Calculations with PBE in VASP 6.6.1 are used to find a suitable share of Fe replaced by Co for TiFe (CsCl type). The target is a density of states near the Fermi level of 0.948 states/eV per atom. The tolerance is 0.030 states/eV per atom. Calculations are restricted to the settings 0, 25, 50, 75 and 100 %.

A first calculation is made at 0 %. It returns 0.419 states/eV per atom. An extreme setting was used first. Its result is too low. This leaves the settings on one side only. The workflow selects 25 % from them and obtains 0.607 states/eV per atom. The linear estimate through the two latest points is 70 %. Rounded to an available setting, this is 75 %. The calculation there gives 0.836 states/eV per atom. Fitting a straight line to the last two runs gives an estimate of 99 %. The run is made at 100 %, the nearest available setting. The result is 0.967 states/eV per atom. This meets the tolerance. The workflow ends the search.